Which of 15 films with (100) faces that contain silicon has a work function of 4.84 eV, within 0.03 eV? The work function is computed one candidate at a time with PBEsol in the unnamed code. The mean nearest-neighbour distance of every candidate is already known from previous calculations:

```
candidate        crystal structure                     film  mean nearest-neighbour distance (Å)
Hf4Ti2Si3(100)                   –  10 Å, Ti at the surface                                2.649
TiTaSi2Ge2(100)                 C2                    6.4 Å                                2.564
CoPtSi2(100)                Pmn2_1                    8.6 Å                                2.271
ZrTiCoSi2(100)               I-4m2                    5.6 Å                                2.435
Ti2Si3Ge(100)                   C2                    4.2 Å                                2.460
YRu2Si2(100)                I4/mmm                    4.1 Å                                2.461
VReSi4(100)                      –   8 Å, Si at the surface                                2.503
Si2Ge4Sn3C(100)               Imm2                    8.0 Å                                2.282
NiSi2(100)                  I4/mcm                    8.2 Å                                2.324
YNi2Si2(100)                I4/mmm                    5.9 Å                                2.366
ZrNi2Si2(100)               I4/mmm                    9.3 Å                                2.340
Co5Si3Ge2(100)                C2/m                   12.0 Å                                2.288
ThRh2Si2(100)               I4/mmm                    4.1 Å                                2.443
W2MoSi6(100)                  C2/m                    7.8 Å                                2.534
HfTiSi3Ge(100)                  C2                    8.6 Å                                2.560
```

For films with (100) faces that contain silicon, previous calculations show mean nearest-neighbour distance and work function mostly moving in opposite directions: a larger mean nearest-neighbour distance, a smaller work function. The choice follows from that.

YNi2Si2(100) goes first and gives a work function of 4.25 eV.

Too low. A smaller mean nearest-neighbour distance should help, so the next candidate is CoPtSi2(100), with a mean nearest-neighbour distance of 2.271 Å. It gives 4.85 eV.

So this one matches 4.84 eV, and the search ends here.